Calculations with PBEsol, run in VASP 6.6.1, were used to find the biaxial strain in the (111) plane that brings the density of LaAlO3 (cubic perovskite) to 6.669 g/cm³, allowing a deviation of 0.020 g/cm³. For this question the available runs cover -2.4, -1.2, 0, +1.2 and +2.4 % only.

Starting at 0 %, the calculation gives 6.622 g/cm³. Given that stretching a crystal usually lowers its density, a result that is too low calls for a move toward −1.2 %. The run there gives 6.744 g/cm³. Between the neighbouring settings −1.2 % and 0 % the result passes the target of 6.669 g/cm³, but neither of them lands within the tolerance. The best available is 0 %, which gives 6.622 g/cm³, and a straight line drawn between the two results meets the target at about −0.5 %.